## Finding the right pressure for a chosen band gap in KLiBi2O6 (R32)

Calculations with PBE0@PBE, run in GPAW 26.7.0, are used here to find the pressure that brings the band gap of KLiBi2O6 (R32) to 1.737 eV within 0.020 eV. The structures themselves come from an earlier relaxation with PBEsol. The search is confined to 0, 3, 6, 9 and 12 GPa, as these are the only settings at which runs can be made.

A first calculation is made at 0 GPa. It returns 1.511 eV.
With the first run at a limit of the range and its value too low, the remaining candidates all lie on one side. Trying 6 GPa next gives 1.730 eV.
Close enough: the search is complete.